At what share of Au replaced by Pd does the mean nearest-neighbour distance of Au (bcc) equal 2.79 Å to within 0.01 Å? This is determined by EAM calculations in LAMMPS. Runs can be performed at 0, 25, 50, 75 and 100 %, and at no other setting.

A first calculation at 0 % returns 2.82 Å. With 25 %, the next run gives 2.79 Å. This setting was chosen because the first run, made at the outermost available setting, gave a value above the target, which leaves settings on one side only. The result lies within the tolerance, so the search ends here.